This section traces a search for the strain along [001] under uniaxial stress at which the volume per atom of Zr2VRu3Si3 (Amm2) equals 15.449 Å³, within 0.005 Å³, based on SevenNet-0 calculations performed in SevenNet. Calculations are available only at the following settings: 0, +1.5, +3 and +4.5 %.

A first calculation at 0 % gives a value of 15.342 Å³. The current value is too low, and the physics offers a clear guide here: stretching a crystal usually gives it more volume. Following this, the search turns to +3 %, where the value is 15.408 Å³.

A linear estimate from the last two results places the target near +4.9 %. We therefore run at +4.5 %, the closest available setting, and obtain 15.450 Å³. That result is close enough to the target, so no further runs are needed. In total the search took three runs.

Taken together, the runs described above are shown in the table that follows, in the order they were completed.

```
strain (%)  volume per atom (Å³)
0                         15.342
3                         15.408
4.5                       15.450
```